Setting the minimum direct gap of K5ICl4 (R-3m) through the pressure

The pressure is sought at which the minimum direct gap of K5ICl4 (R-3m) reaches 4.11 eV, within 0.03 eV. This is answered by calculations with LAK in VASP. The crystal structures were relaxed beforehand with PBEsol. This is a different method. Calculations can be carried out at 0, 1, 2 and 4 GPa, and at no other settings.

First, 0 GPa is tried. It gives 3.98 eV. Too low a value was returned by the first run. That run had been made at an extreme setting. For this reason the remaining candidates all lie on one side, and 1 GPa is taken next. The result is 4.13 eV.

This is within the tolerance, and the search ends. The exact target, 4.11 eV, is expected at about 0.87 GPa by interpolation between the runs.